**Searching among oxygen interstitials for a given defect formation energy**

The task is to find, among 11 oxygen interstitials, a crystal whose defect formation energy is −1.18 eV, with a tolerance of 0.20 eV. Each candidate is calculated in turn using r2SCAN in the unnamed code. The table below lists the maximum shift of a host atom of each candidate, taken from earlier calculations.

```json
[
  {"candidate": "YAl2", "crystal structure": "cubic Laves", "defect": "O interstitial, cell of 49 atoms", "max. shift of a host atom (Å)": 0.18},
  {"candidate": "ScAlIn3N5", "crystal structure": "R3m", "defect": "O interstitial, cell of 31 atoms", "max. shift of a host atom (Å)": 0.63},
  {"candidate": "TaNbCo6", "crystal structure": "P-6m2", "defect": "O interstitial, cell of 25 atoms", "max. shift of a host atom (Å)": 0.28},
  {"candidate": "KBe2BO3F2", "crystal structure": "R32", "defect": "O interstitial, cell of 37 atoms", "max. shift of a host atom (Å)": 0.45},
  {"candidate": "Nb15In", "crystal structure": "Pm-3m", "defect": "O interstitial, cell of 33 atoms", "max. shift of a host atom (Å)": 0.43},
  {"candidate": "ZnHg2Te3", "crystal structure": "C2", "defect": "O interstitial, cell of 25 atoms", "max. shift of a host atom (Å)": 0.40},
  {"candidate": "LaPd2Ge2", "crystal structure": "I4/mmm", "defect": "O interstitial, cell of 26 atoms", "max. shift of a host atom (Å)": 0.39},
  {"candidate": "TiPtGe", "crystal structure": "R3m", "defect": "O interstitial, −0.5% biaxial strain in the (111) plane, cell of 25 atoms", "max. shift of a host atom (Å)": 0.50},
  {"candidate": "Ta2BP", "crystal structure": "R-3m", "defect": "O interstitial, cell of 29 atoms", "max. shift of a host atom (Å)": 0.19},
  {"candidate": "Ba3FeBi2O9", "crystal structure": "P-3m1", "defect": "O interstitial, cell of 31 atoms", "max. shift of a host atom (Å)": 0.80},
  {"candidate": "MgIn2S4", "crystal structure": "spinel", "defect": "O interstitial, cell of 29 atoms", "max. shift of a host atom (Å)": 0.50}
]
```

The choice is guided by earlier results for oxygen interstitials, in which those with a larger maximum shift of a host atom mostly have a higher defect formation energy as well.

The search begins with the O interstitial in KBe2BO3F2, for which the calculation gives 2.30 eV.

The result is above the target. We therefore move to a smaller maximum shift of a host atom and take the O interstitial in YAl2 (0.18 Å), which gives −3.79 eV.

Assuming a straight line through the last two results gives an estimated maximum shift of a host atom of 0.30 Å. Of the candidates still open, the O interstitial in TaNbCo6, with 0.28 Å, is closest. It gives −1.06 eV.

This is the crystal that was sought, so the search stops after three runs.